At what share of Al replaced by Co does the bulk modulus of Al (fcc) come to 183 GPa, within 1 GPa? I answered this with optB88-vdW calculations in SIESTA 5.4.2. Only a fixed set of settings was available for the calculations, namely 0, 25, 50, 75 and 100 %, so the answer has to be one of these.

The first run, at 25 %, gives 126 GPa.
This is too low, and one run does not show which way to go, so a second run was made at 75 %. It gives 186 GPa.
The target lies between the results at 25 % and 75 %, so the next run was at 50 %, between the two. It gives 183 GPa.
This is within the tolerance, so the search ended here.